The question here is which of 9 films that contain oxygen has an electron affinity of 1.50 eV, within 0.10 eV. The electron affinity is calculated with rSCAN in VASP, for one candidate at a time. The crystal structures used here had been relaxed beforehand with PBEsol. As a starting point, the following table lists the band gap for each candidate, as known from earlier calculations.

\begin{tabular}{lrrr}
\hline
candidate & crystal structure & film & band gap (eV) \\
\hline
Ga3InO6(100) & – & 12 Å, In at the surface & 2.7 \\
V2Cd2O7(110) & C2/m & 5.4 Å & 3.0 \\
Na2SO4(010) & Fddd & 4.9 Å & 5.3 \\
HfWO4(100) & P2\_1 & 9.8 Å & 0.4 \\
HfO2(101) & P4\_2/nmc & 11.7 Å & 4.7 \\
Si2SeO3(0001) & – & 7 Å, Se at the surface & 2.8 \\
LiAlO2(11-20) & R-3m & 9.8 Å & 4.1 \\
CaO(001) & – & 14 Å, Ca at the surface & 3.4 \\
Ca2MgO3(001) & – & 14 Å, Mg at the surface & 3.5 \\
\hline
\end{tabular}

Earlier results for films that contain oxygen show that those with a larger band gap mostly have a smaller electron affinity. This guides the choice among the candidates.

A first calculation, for Si2SeO3(0001), gives 4.00 eV.

Being too high, this points towards a larger band gap. The candidate Na2SO4(010), with a band gap of 5.3 eV, gives 1.53 eV.

With this value inside the tolerance, the crystal in question has been found.